Finding the shear strain between [11-20] and [1-100] for a set band gap in RbYO2 (R-3m)

Runs with HSE06@PBE in GPAW determine the shear strain between [11-20] and [1-100] at which RbYO2 (R-3m) has a band gap of 5.273 eV, within 0.005 eV. The geometries rest on a prior relaxation with PBEsol, a different method from the one used for the values. Runs are possible at 0, +1.12, +2.25 and +3.38 % only.

Starting at 0 %, the calculation gives 5.338 eV.

The first result, from a setting at the end of the range, lies above the target. The remaining settings all lie on one side, and the search picks +2.25 % from them. This run returns 5.274 eV. The run at +2.25 % meets the target of 5.273 eV with 5.274 eV, after two runs in all.